The aim was to find the biaxial strain in the (110) plane at which the mean nearest-neighbour distance of ZrSiS (P4/nmm) reached 2.54 Å, within 0.01 Å. This was determined by calculations with PBEsol in VASP 6.6.1. At no setting other than -3, -2, -1 and 0 % was a run possible.

A first calculation at -1 % yielded 2.56 Å. The result up to this point was too high. Because stretching a crystal usually moves its atoms apart, the setting was changed to -3 %. This gave 2.51 Å. A linear estimate from the last two runs gave about -1.8 %, and the calculation was therefore made at -2 %, the nearest setting, yielding 2.54 Å. This met the tolerance, and the search stopped after three runs.

The runs were entered in the following table in the order in which they were performed.

<table>
<tr><th>strain (%)</th><th>mean nearest-neighbour distance (Å)</th></tr>
<tr><td>-1</td><td>2.56</td></tr>
<tr><td>-3</td><td>2.51</td></tr>
<tr><td>-2</td><td>2.54</td></tr>
</table>